## Finding the strain along [0001] under uniaxial stress at which PbTiO3 (R3m) reaches a given volume per atom

Which strain along [0001] under uniaxial stress gives PbTiO3 (R3m) a volume per atom of 12.74 Å³, to within 0.02 Å³? Calculations with PBE in Quantum ESPRESSO are used to find out. Consider only -2, -1, 0, +1 and +2 %, since runs at any other setting are not possible here.

At 0 %, the calculation yields 12.93 Å³.

The value so far is too high. Since stretching a crystal usually gives it more volume, the next setting is −2 %. It gives 12.74 Å³. The result is within the tolerance of the target value, so no further run is needed. The search took two runs.